### Searching crystals of space group P2/m for a wanted density

Question for this entry: which of the 11 crystals of space group P2/m reaches a density of 11.9 g/cm³ (within 0.2 g/cm³)? Each candidate gets its own PBE calculation in CP2K.

The mean atomic mass is already known for every candidate and is listed below.

| candidate | mean atomic mass (u) |
|---|---|
| WMoSO9 | 38.0 |
| HfTi2MoC4 | 52.3 |
| TiNb3 | 81.6 |
| MgCuF3 | 29.0 |
| HfTiRu2O8 | 46.4 |
| ZrNb3 | 92.5 |
| NbWMo2 | 117.2 |
| CrWMoO9 | 39.6 |
| CsK3Cd4Sb4 | 98.9 |
| TaSbO5 | 54.7 |
| HfNb3 | 114.3 |

Earlier results for crystals of space group P2/m show that those with a higher mean atomic mass mostly have a higher density. I use this to choose the next candidate. Starting with WMoSO9, I get a density of 4.7 g/cm³. Too low. I moved to NbWMo2, whose mean atomic mass is higher (117.2 u), and got 11.8 g/cm³. Good enough: this crystal meets the target, and it took two runs.